We calculate the work function of 12 films with (11-20) faces one by one with PBE in GPAW 26.7.0 until one reaches 4.319 eV within 0.040 eV.

The following table shows the mean nearest-neighbour distance of each candidate, taken from earlier calculations.

| candidate | crystal structure | film | mean nearest-neighbour distance (Å) |
|---|---|---|---|
| CaAl2Ge2(11-20) | P-3m1 | 6.3 Å | 2.6445 |
| CoAgAs4(11-20) | R-3m | 8.4 Å | 2.4357 |
| Si3C(11-20) | R3m | 5.1 Å | 1.9899 |
| ZrAl(11-20) | WC type | 6.1 Å | 2.8423 |
| Al(11-20) | hcp | 21.5 Å | 2.8063 |
| CdCu2Sn(11-20) | P-6m2 | 4.2 Å | 2.5944 |
| CoCu(11-20) | R-3m | 5.0 Å | 2.4034 |
| Ti2PBr(11-20) | P-6m2 | 5.1 Å | 2.4674 |
| ZnCuSeS(11-20) | P3m1 | 7.6 Å | 2.2917 |
| AgAu(11-20) | WC type | 5.9 Å | 2.8033 |
| MnCrTe2(11-20) | R3m | 8.9 Å | 2.6647 |
| WN(11-20) | WC type | 7.2 Å | 2.1391 |

Earlier results establish a rule that holds for films with (11-20) faces: as the mean nearest-neighbour distance rises, the work function mostly falls. This rule steers the search.

For the first candidate, CoCu(11-20), the calculation yields 4.412 eV.

This is too high, so we turn to a crystal with a larger mean nearest-neighbour distance: CoAgAs4(11-20), with 2.4357 Å, which gives 4.616 eV.

For CoAgAs4(11-20), the result departs from the target despite the rule of thumb. The mean nearest-neighbour distance alone does not determine the outcome. Since the result is too high, the next candidate has a larger mean nearest-neighbour distance. We choose CdCu2Sn(11-20) (2.5944 Å) and obtain 4.184 eV.

A straight line through the last two results puts the target at a mean nearest-neighbour distance of about 2.5448 Å. Of the remaining candidates, Ti2PBr(11-20) comes closest, with 2.4674 Å, and gives 4.309 eV.

The result matches the target within the tolerance, which identifies this crystal as the one sought.